This entry records a search among 13 crystals that contain gallium for one with a minimum direct gap of 1.274 eV, within 0.100 eV. Candidates are calculated one after another with LDA, using Quantum ESPRESSO 7.5.

Known values of mean atomic mass for the candidates are as follows.

| candidate | mean atomic mass (u) |
|---|---|
| GaAl3N4 (P-43m) | 26 |
| GaBP2 (R3m) | 36 |
| GaAl3As4 (Pm) | 56 |
| Al3Ga2As5 (R3m) | 60 |
| Al4GaAs5 (Imm2) | 55 |
| Ga3InAs2P2 (Amm2) | 67 |
| GaBiO3 (R3c) | 65 |
| GaInO3 (R-3) | 47 |
| Ga7InP8 (P3m1) | 53 |
| Sc2GaInO6 (P-3m1) | 37 |
| CsGaF4 (I-4m2) | 46 |
| GaInSe2 (P-6m2) | 86 |
| Al2GaInS6 (R3) | 43 |

In earlier results for crystals that contain gallium, those with a higher mean atomic mass have mostly had a smaller minimum direct gap. This trend, which holds for crystals that contain gallium, is used to guide the choice.

CsGaF4 is tried first and gives 5.637 eV. Too high, so GaInSe2 is chosen next for its higher mean atomic mass of 86 u. Its result is 0.325 eV. Too low, so Ga3InAs2P2 is chosen next for its lower mean atomic mass of 67 u. Its result is 0.511 eV. The value is below the target. The next candidate has a lower mean atomic mass: Al3Ga2As5, at 60 u, which gives 1.035 eV. On a linear estimate, the target corresponds to a mean atomic mass near 57 u. Among the remaining crystals GaAl3As4 is closest, at 56 u, and its result is 1.098 eV. Since this lies below the target, the next candidate is Al4GaAs5, with a lower mean atomic mass of 55 u. It gives 1.360 eV. This crystal is therefore the one that was looked for, and no further candidates need checking.